**Search among crystals of space group Imm2 that contain selenium for a given minimum direct gap**

Problem: which of 10 crystals of space group Imm2 that contain selenium has a minimum direct gap of 1.12 eV, within 0.07 eV? The minimum direct gap is calculated with HSE06@PBE in GPAW, one candidate at a time. Before these calculations, the structures were relaxed with PBEsol. The mean atomic mass is already known for each candidate and is listed below.

```
candidate,mean atomic mass (u)
Zn3SeS2,56.5
Be2HgSeS2,60.3
Zn2BeSeS2,47.1
Hf2SeS3,88.7
Zn2CdSeS2,64.4
Zn5TeSe2S2,67.7
Mg2HgSeS2,65.4
Mg6Zn2Te7Se,78.0
BeCd2SeS2,62.8
Zn3TeSeS,72.5
```

Among crystals of space group Imm2 that contain selenium, a higher mean atomic mass has mostly gone with a smaller minimum direct gap in earlier results. The search uses this as a guide. First candidate: Zn3TeSeS, with 2.05 eV. Too high. Next is a crystal with a higher mean atomic mass, namely Hf2SeS3 (88.7 u), which gives 1.06 eV. This is the crystal that was looked for. The search took two runs.